Determination of the biaxial strain in the (110) plane at which Al (fcc) reaches a specified volume per atom

The following runs, performed with MEAM in LAMMPS, seek the biaxial strain in the (110) plane that brings the volume per atom of Al (fcc) to 16.106 Å³, with a tolerance of 0.030 Å³. Calculations are available only at the following settings: -3.6, -2.4, -1.2 and 0 %.

Starting at -1.2 %, the value obtained is 16.352 Å³. So far the result is too high. It is known that stretching a crystal usually gives it more volume. The search therefore moves to -3.6 %, which yields 16.055 Å³.

With the target enclosed by the runs at -3.6 % and -1.2 %, the following calculation is made at the intermediate setting -2.4 %, giving 16.186 Å³. Between the neighbouring settings -3.6 % and -2.4 % the result passes the target of 16.106 Å³, but neither setting comes within the tolerance. The setting -3.6 % gives the closest value, 16.055 Å³. Interpolating linearly, the target would be reached at roughly -3.1 %.